The aim of this part is to find the biaxial strain in the (0001) plane at which the maximum zone-centre phonon frequency without LO shift of ScTlS2 (P6_3/mmc) reaches 351.7 cm⁻¹, to within 1.0 cm⁻¹, using PBEsol calculations in the unnamed plane-wave code. Only the settings -1, 0, +1 and +2 % were available for the runs.

The first run, at 0 %, gives 360.0 cm⁻¹. The result is above the target, but with only one run it is not clear in which direction to change the setting, so I ran a second calculation at +1 %, giving 351.5 cm⁻¹. This meets the target of 351.7 cm⁻¹ within the tolerance, which brought the search to an end.